**Finding a target maximum zone-centre phonon frequency without LO shift within crystals that contain tellurium**

Among 10 crystals that contain tellurium, we look for a maximum zone-centre phonon frequency without LO shift of 198.4 cm⁻¹, allowing a tolerance of 5.0 cm⁻¹. The maximum zone-centre phonon frequency without LO shift is computed with MACE-MPA-0 in MACE 0.3.16, one candidate at a time.

Each candidate's mean atomic mass is available beforehand and is shown below.

| candidate | structure | mean atomic mass (u) |
|---|---|---|
| AuSbTe2 | R3m | 143 |
| RhTe | NiAs type | 115 |
| Zn5Te4S | R3m | 87 |
| Zn2BeHgTe4 | Pm | 106 |
| Mg2GaCuTe4 | I-42m | 87 |
| TlTe | I4/mcm | 166 |
| Zr2HfSnTe8 | P2/m | 125 |
| Mg3Te2Se | I-4m2 | 68 |
| OsMoTe2Se2 | P2/m | 117 |
| Ag4TeSe5 | I4/m | 95 |

Among crystals that contain tellurium, a higher mean atomic mass has mostly gone together with a lower maximum zone-centre phonon frequency without LO shift in earlier results, and the choice of candidates is guided by this.

Starting with TlTe, we obtain a maximum zone-centre phonon frequency without LO shift of 143.2 cm⁻¹. Because this is too low, the search moves to AuSbTe2, a crystal with a lower mean atomic mass of 143 u. Its result is 136.7 cm⁻¹. The result for AuSbTe2 moved away from the target, against the rule of thumb, so the mean atomic mass is not all that counts. The search continues. Since the result is too low, the next candidate should have a lower mean atomic mass. We choose Zr2HfSnTe8, with 125 u, and obtain 169.3 cm⁻¹. The last two results define a straight line that reaches the target at a mean atomic mass of about 109 u. The nearest candidate still available is Zn2BeHgTe4, with 106 u, and its result is 423.3 cm⁻¹. A straight line through the last two results puts the target at a mean atomic mass of about 123 u. Of the crystals left, OsMoTe2Se2 comes nearest, with 117 u, and gives 197.2 cm⁻¹. The result for OsMoTe2Se2, 197.2 cm⁻¹, is within the tolerance, which completes the search after five runs.